### The minimum direct gap of TlSbO2 (P4mm) as a function of the biaxial strain in the (001) plane

The question here is at which biaxial strain in the (001) plane the minimum direct gap of TlSbO2 (P4mm) comes to 1.494 eV, to within 0.010 eV. Calculations with PBE+D3(BJ) in CP2K 2026.2 are used to find it. We are restricted here to a fixed set of settings, namely -2.25, -1.5, -0.75 and 0 %.

The first run, at 0 %, gives 1.564 eV. Too high at the first, end-of-range setting. That leaves settings on one side only. The next, −1.5 %, gives 1.467 eV. A straight line through the last two runs reaches the target at about −1.08 %. The nearest setting available is −0.75 %, which gives 1.516 eV. No available setting meets the target of 1.494 eV. It lies between the results for the neighbouring settings −1.5 % and −0.75 %, yet both miss it by more than the tolerance. The best we can offer is −0.75 %, which gives 1.516 eV, and a linear interpolation puts the target at roughly −1.09 %.